**Which of the crystals that contain cadmium has the bulk modulus we need**

I looked for one of 12 crystals that contain cadmium with a bulk modulus of 63 GPa within 2 GPa, calculating the candidates one by one with SevenNet-l3i5 in SevenNet 0.13.0.

The table below gives the formation energy for each candidate, taken from earlier calculations.

```json
[
  {"candidate": "Zn3Cd2Se2S3 (R3m)", "formation energy (eV/atom)": -0.695},
  {"candidate": "CdPbF4 (P4/mmm)", "formation energy (eV/atom)": -2.315},
  {"candidate": "Zn3CdS3O (Amm2)", "formation energy (eV/atom)": -0.758},
  {"candidate": "Zn5Cd3S8 (P3m1)", "formation energy (eV/atom)": -0.721},
  {"candidate": "TiCd2SiO6 (P4/mmm)", "formation energy (eV/atom)": -1.962},
  {"candidate": "CdHg4Se5 (Imm2)", "formation energy (eV/atom)": -0.294},
  {"candidate": "Cd2SeS (P3m1)", "formation energy (eV/atom)": -0.628},
  {"candidate": "ZnCdHg2Te4 (I-42m)", "formation energy (eV/atom)": -0.320},
  {"candidate": "CdPbP2 (P-4m2)", "formation energy (eV/atom)": 0.093},
  {"candidate": "Zn3CdSe3S (R3m)", "formation energy (eV/atom)": -0.698},
  {"candidate": "Al2GaCd3Bi3Te3 (Cm)", "formation energy (eV/atom)": -0.205},
  {"candidate": "Cd4CCl4 (I4/mmm)", "formation energy (eV/atom)": -0.340}
]
```

For crystals that contain cadmium, previous results suggest that where the formation energy is higher, the bulk modulus is mostly lower. I let that guide the search.

First up was ZnCdHg2Te4, at 36 GPa. Being below the target, this pointed towards a lower formation energy, so I took Zn5Cd3S8 next, with a formation energy of −0.721 eV/atom, and got 61 GPa. With 61 GPa, Zn5Cd3S8 is within range of 63 GPa, which ended the search after two runs.